Which of these 11 crystals of space group P3m1 has a minimum direct gap of 0.732 eV, give or take 0.090 eV? We work through them one by one with PBEsol runs in Elk 10.4.9.

Here is the mean atomic mass for every candidate, known before the search:

| candidate | mean atomic mass (u) |
|---|---|
| ScAl2N3 | 23.49 |
| ZnCdTe2 | 108.25 |
| HfSiC2 | 57.65 |
| BeHgS2 | 68.43 |
| MgZnTe2 | 86.22 |
| Cd3SeS2 | 80.05 |
| SiC | 20.05 |
| Zn3CdTe4 | 102.37 |
| HgPbTe2 | 165.75 |
| YScGaN3 | 40.93 |
| LaLuO3 | 72.38 |

Earlier results for crystals of space group P3m1 show that those with a higher mean atomic mass mostly have a smaller minimum direct gap, which helps pick the next candidate. We started with HgPbTe2. Its minimum direct gap comes out at 0.470 eV. Too low, so we chose ZnCdTe2, with a lower mean atomic mass of 108.25 u. It gives 0.717 eV. So this crystal is the one the search was after. Done after two runs.